Using MACE with MACE-MPA-0, we calculate the longitudinal speed of sound of 11 crystals of space group Cmmm that contain copper, one at a time, until one reaches 5.44 km/s within 0.07 km/s. We start from the mean nearest-neighbour distance of the candidates, as found in earlier calculations.

| candidate | mean nearest-neighbour distance (Å) |
|---|---|
| CoNiCu2 | 2.488 |
| Fe5CuPt2 | 2.623 |
| CoCu2Pt | 2.602 |
| Al3Cu | 2.715 |
| Cu5Pt | 2.584 |
| YNi4Cu | 2.497 |
| Co3Cu | 2.489 |
| In3Ni2Cu | 2.645 |
| CaZn3Cu2 | 2.644 |
| CaLiCu4 | 2.586 |
| Co2NiCu | 2.474 |

For crystals of space group Cmmm that contain copper, earlier results suggest that the longitudinal speed of sound is mostly lower where the mean nearest-neighbour distance is larger, and the search follows this trend.

In3Ni2Cu comes first, and its longitudinal speed of sound is 4.21 km/s. The result is below the target. Next is YNi4Cu, with a smaller mean nearest-neighbour distance of 2.497 Å, giving 5.42 km/s. With this result the crystal meets the target of 5.44 km/s, and we stop after two runs.